We determine the pressure at which TaNbO5 (Pm) has a volume per atom of 13.13 Å³. The tolerance is 0.03 Å³. Calculations use PET-MAD-S 1.6+D3(BJ) as implemented in UPET 0.3.1. Calculations are available only at 0, 1.5, 3, 4.5 and 6 GPa.

We begin with 0 GPa, which gives 13.72 Å³. The result to date is too high. The next step follows from the fact that pressure lowers the volume per atom. Setting 1.5 GPa gives 13.62 Å³. The direction is correct and the distance is not yet sufficient. A run at 3 GPa returns 13.51 Å³. The previous step helped but did not reach the target. We extend to 4.5 GPa, which gives 13.37 Å³. The last two runs define a straight line. This line meets the target at about 7.1 GPa. We use 6 GPa, the nearest available setting, and obtain 13.15 Å³. It matches 13.13 Å³ within the tolerance. The search ends after five runs.

The table below gives every run in chronological order.

```
pressure (GPa),volume per atom (Å³)
0,13.72
1.5,13.62
3,13.51
4.5,13.37
6,13.15
```